Among 12 crystals that contain gallium, one with an effective electron mass of 0.145 mₑ, within 0.010 mₑ, is sought. Candidates are calculated one at a time with RPBE in GPAW. Relaxation of the structures was done separately, with PBEsol. Known values of band gap from earlier calculations:

| candidate | band gap (eV) |
|---|---|
| GaInCdTe4 (I-4) | 1.1 |
| AlGa3In4P8 (P3m1) | 1.0 |
| AlGaIn2O6 (R3) | 2.3 |
| AlGaIn2O6 (P-6m2) | 2.0 |
| Sc3GaIn2N6 (Pm) | 1.6 |
| YAl2Ga4InN8 (Cm) | 1.8 |
| ScGa3In2N6 (Pm) | 0.6 |
| ScGaO3 (P6_3/mmc) | 3.0 |
| Al2GaIn3As3P3 (Cm) | 0.7 |
| Sr2VGaO6 (Fm-3m) | 1.5 |
| AlGa3In2N6 (P31m) | 1.4 |
| Ga2Se3 (P6_122) | 1.3 |

In earlier results for crystals that contain gallium, band gap and effective electron mass mostly rise together, a larger band gap coming with a larger effective electron mass. The next candidate is chosen accordingly.

The search starts with Sc3GaIn2N6: 0.290 mₑ. This is above the target. A candidate with a smaller band gap should help, and AlGa3In2N6 has one, at 1.4 eV. Its result is 0.148 mₑ. After two runs, AlGa3In2N6 reaches the target with 0.148 mₑ.